At which biaxial strain in the (001) plane does the strain normal to the plane of AlCuAgPt (Pmmm) reach −1.97 %, within 0.20 %? We answer this with calculations using PBEsol in VASP 6.6.1. Only a fixed set of settings is available. These are -1.6, -0.8, +0.8 and +1.6 %.

We start at −0.8 %. The result is 0.99 %. So far the result is too high. Since a crystal that is stretched in a plane usually gets thinner across it, we move to +1.6 %. The result is −1.97 %. This result matches −1.97 % within the tolerance. So the search is complete.